## The electron affinity of Sb2TeSe2 (single layer) as a function of biaxial strain in its plane: locating a target value

The aim here is to find the biaxial strain in its plane at which the electron affinity of Sb2TeSe2 (single layer) comes to 4.850 eV, within 0.040 eV. Each step is an r2SCAN calculation run in VASP 6.6.1. Calculations are available only at -3, -1.5, 0, +1.5 and +3 %, so the answer has to be one of these settings.

The search opens with a run at −1.5 %, which gives 4.412 eV. The value is below the target. With only one point we cannot tell the direction, so we try −3 % as well, which gives 4.197 eV.

Drawing a straight line through the last two results, we expect the target near +1.6 %. We therefore run at +1.5 %, the closest available setting, and obtain 4.852 eV. The result is therefore acceptable and no further runs are needed.